For Ga4AsP3 (Amm2), the share of Ga replaced by Al is sought that gives a formation energy of -0.454 eV/atom, with a tolerance of 0.008 eV/atom. All runs use PBEsol in ABINIT. The protocol allows calculations at 0, 25, 50, 75 and 100 % and at no intermediate or further settings.

First setting: 75 %. Result: -0.501 eV/atom. The value falls short of the target, and one run does not show which way to go, so 50 % is tried next. It gives -0.456 eV/atom. This is within the tolerance, and the search ends.